Calculations at the PBEsol level in GPAW 26.7.0 were used to locate the biaxial strain in the (001) plane at which Sc2GaInS6 (Cm) attains an effective hole mass of 0.594 mₑ, to within 0.006 mₑ. Runs can be carried out only at -2, -1, 0, +1 and +2 %, with no intermediate settings.

Starting at 0 %, we obtain 0.666 mₑ. Being too high, this value called for a second run to establish the direction, and at +1 % we find 0.698 mₑ. According to a linear estimate from the last two runs, the target is reached at about -2.3 %. At -2 %, the closest available setting, we find 0.595 mₑ. This agrees with the target of 0.594 mₑ within the tolerance, and the search therefore ends here.